This entry records the search for a crystal, among 15 crystals that contain nitrogen, with a band gap of 4.971 eV, within 0.200 eV. The band gap is calculated with r2SCAN in the unnamed code, one candidate at a time. The calculations start from structures that had already been relaxed at the PBE level. Each candidate is listed below with its previously known mean atomic mass.

| candidate | structure | mean atomic mass (u) |
|---|---|---|
| Ti4SN4O | Cm | 29.6 |
| Nb4CrN5 | C2/m | 49.4 |
| Si5PbN8 | Pm | 32.8 |
| ScAlN2 | Pmc2_1 | 25.0 |
| TaWCN | Pmm2 | 97.7 |
| Hf4GeSnN8 | Pm | 72.7 |
| HfTaCN | Pmm2 | 96.4 |
| Hf4C3N | R-3m | 95.5 |
| ZrNbVN3 | I4mm | 46.2 |
| HfSi5N8 | Pm | 30.8 |
| AlB5N6 | P31m | 13.8 |
| Sc3Al2N5 | Immm | 25.9 |
| ZrHf3CN3 | Amm2 | 85.1 |
| BN | wurtzite | 12.4 |
| Sc3GaInN5 | Cm | 38.9 |

Previous results for crystals that contain nitrogen suggest that the band gap is mostly smaller when the mean atomic mass is higher, and the candidates are chosen accordingly.

Calculated first, Nb4CrN5 gives a band gap of 0.000 eV. With the value too low, BN is chosen next for its lower mean atomic mass of 12.4 u. The calculation returns 5.770 eV. A straight line through the last two results puts the target at a mean atomic mass of about 17.5 u. Among the remaining candidates, AlB5N6 comes nearest, with 13.8 u, and it gives 5.733 eV. Too high, so ScAlN2 is tried next, with a higher mean atomic mass of 25.0 u. Its result is 3.436 eV. After four runs, the search is closed without a result. The rule used to select candidates, taken together with the values already computed, places the required mean atomic mass between 13.8 u and 25.0 u. No untried candidate lies in this range. Of the crystals examined, AlB5N6 came nearest, with 5.733 eV.